# Search among crystals of space group Pm-3m for a given heat capacity at 300 K

The search covers 12 crystals of space group Pm-3m and looks for a heat capacity at 300 K of 26.17 J/(K·mol of atoms) within 0.30 J/(K·mol of atoms). Each candidate is calculated in turn with PBEsol in Quantum ESPRESSO 7.5. The volume per atom of every candidate is known from earlier calculations and is listed below.

```
candidate	volume per atom (Å³)
La3InN	26.0
Sc3InC	18.2
Li4BrCl3	17.2
YTi3N4	10.6
La4As3P	28.1
CsRb3I4	50.5
Y3ScS4	19.6
Ti3NbC4	10.2
ScIn3N4	12.2
Zr3TiN4	11.3
Ti4CN3	9.4
Mg3PbSe4	22.8
```

Among crystals of space group Pm-3m, earlier results show that a larger volume per atom mostly goes with a higher heat capacity at 300 K. This guides the choice of candidates.

First, La4As3P is calculated. Its heat capacity at 300 K is 24.31 J/(K·mol of atoms).

Too low. A candidate with a larger volume per atom is next, CsRb3I4 (50.5 Å³), which gives 26.30 J/(K·mol of atoms).

This is the crystal being looked for. The search ends after two runs.